The task is to find, among 10 bismuth-doped crystals, a crystal whose substitution energy lies within 0.3 eV of 9.4 eV. Candidates are calculated one after the other with r2SCAN in the unnamed code.

Earlier calculations give the following change in volume per atom for each of the candidates.

```
candidate  crystal structure                                                                 defect  change in volume (%)
Ag2GeS3               Cmc2_1                                             Bi-doped, cell of 36 atoms                 1.618
Sr3Ti2O7              I4/mmm                                             Bi-doped, cell of 48 atoms                 3.482
Se                    P3_121  Bi-doped, −2.25% biaxial strain in the (0001) plane, cell of 27 atoms                 1.274
BaZrO3                I4/mcm                                             Bi-doped, cell of 40 atoms                 1.390
RbGaSbH                 P3m1                                             Bi-doped, cell of 36 atoms                 0.567
MnS                    I-4m2                                             Bi-doped, cell of 32 atoms                 2.514
TiTaNb2N4               P3m1                                             Bi-doped, cell of 32 atoms                 3.010
Sc2S3                   Fddd                                             Bi-doped, cell of 40 atoms                 1.799
PbO2                    Pbcn                                             Bi-doped, cell of 24 atoms                 1.253
Mg6GaSb                 Pmm2                                             Bi-doped, cell of 32 atoms                 0.945
```

The search is guided by earlier results for bismuth-doped crystals, in which those with a larger change in volume per atom mostly also have a higher substitution energy.

The first result is that of Bi-doped BaZrO3: 8.8 eV.

This is too low, so a crystal with a larger change in volume per atom is next: Bi-doped Ag2GeS3, whose change in volume per atom is 1.618 %. It gives 1.1 eV.

Contrary to the rule of thumb, Bi-doped Ag2GeS3 lies further from the target, which shows that the change in volume per atom alone does not decide the result. The search goes on. With the value too low, a candidate with a larger change in volume per atom follows. Bi-doped Sr3Ti2O7, whose change in volume per atom is 3.482 %, gives 9.2 eV.

The search ends here, as this crystal is the one that was looked for.